At which pressure does the lattice parameter a of Al3NiRu (I4mm) come to 3.089 Å, within 0.002 Å? The search answers this with PBE calculations in Quantum ESPRESSO. Calculations are available only at 0, 2.5, 5 and 7.5 GPa.

The starting point is 2.5 GPa. There the value is 3.073 Å. A result that is too low calls for a change of setting. The change is chosen because pressure usually shortens the lattice parameters. 0 GPa is taken next. It yields 3.088 Å. The target of 3.089 Å is reached within the tolerance. The search ends after two runs.